**Selecting from films that contain magnesium by surface energy**

We look for a crystal with a surface energy of 1.2 J/m² within 0.1 J/m² among 11 films that contain magnesium. Each candidate gets its own SevenNet-0 calculation in SevenNet 0.13.0.

For each candidate, the table gives the mean nearest-neighbour distance known from earlier calculations.

```
candidate	crystal structure	film	mean nearest-neighbour distance (Å)
Mg2MnB6(001)	C2/m	6.1 Å	1.8759
Mg2SbN3(100)	Cmc2_1	10.3 Å	2.0143
Mg4ZnO5(010)	Immm	4.2 Å	2.1322
MgCd2S3(11-20)	P3m1	6.1 Å	2.4618
YMg(110)	CsCl type	13.4 Å	3.2626
Mg3ZnO4(11-20)	R-3m	4.5 Å	2.0432
MgCdSeS(11-20)	P3m1	4.2 Å	2.4526
MgHgSe2(11-20)	R3m	8.6 Å	2.5726
MgSiO3(110)	Cmcm	10.3 Å	1.8186
MgS(10-10)	P6_3mc	6.9 Å	2.3906
MgMnS2(010)	Cm	5.5 Å	2.4241
```

For films that contain magnesium, earlier results link a larger mean nearest-neighbour distance mostly to a lower surface energy. We pick candidates with this in mind.

A first calculation for MgHgSe2(11-20) yields 0.3 J/m².

Since the value is too low, we choose Mg2MnB6(001), with a smaller mean nearest-neighbour distance of 1.8759 Å, and obtain 1.6 J/m².

A linear estimate from the last two results suggests a mean nearest-neighbour distance of roughly 2.0903 Å. The closest remaining candidate is Mg4ZnO5(010) (2.1322 Å), which yields 0.9 J/m².

A straight line through the last two results places the target at a mean nearest-neighbour distance of about 2.0224 Å. Among the remaining candidates, Mg2SbN3(100) comes nearest, with 2.0143 Å, and gives 1.2 J/m².

That matches the target 1.2 J/m² within the tolerance, and the search stops at this crystal after four runs.